At which biaxial strain in the (001) plane does the density of Si4Sn (I-4m2) come to 3.44 g/cm³, within 0.01 g/cm³? This is found out here by a series of calculations with PBEsol, carried out in VASP 6.6.1. The choice of settings is limited, since a run can be set up only at -2, -1, 0, +1 and +2 %.

The search is started at 0 %, where 3.40 g/cm³ is obtained.

So far the result is too low. It is known that stretching a crystal usually lowers its density. Accordingly, -1 % is tried next, and 3.44 g/cm³ is obtained.

The target is reached at -1 % with 3.44 g/cm³, and no further runs are needed.